One candidate at a time, LDA runs in GPAW 26.7.0 look for a crystal among 12 crystals of three elements with a minimum direct gap of 1.18 eV, within 0.10 eV. All crystal structures had been relaxed with another method, PBE, before these runs. Known mean atomic mass of the candidates:

```
candidate  structure  mean atomic mass (u)
RbAlF4        P4/mbm                    31
Tl2SnCl6       Fm-3m                    82
YTaO4           C2/c                    56
GaInO3          Pnma                    47
Si3SnO8         Immm                    28
K2PtBr6        Fm-3m                    84
KNaCl2          R-3m                    33
Al3As2P         P3m1                    44
MgCdTe2        I-42d                    98
Mg3Zn5O8        Imm2                    33
MgCdTe2        P-4m2                    98
CsAlO2         Fd-3m                    48
```

The choice is guided by earlier results for crystals of three elements: a higher mean atomic mass has mostly come with a smaller minimum direct gap.

First candidate: Si3SnO8, with a minimum direct gap of 2.99 eV.

The result is too high. Next comes YTaO4, whose mean atomic mass is higher (56 u). It gives 4.07 eV.

YTaO4 breaks the rule of thumb and moves away from the target. Since mean atomic mass is not all that counts, the search goes on. To come down, the next choice is MgCdTe2 (I-42d), whose mean atomic mass of 98 u is higher. It gives 1.18 eV.

This crystal fits the target, so the search stops here.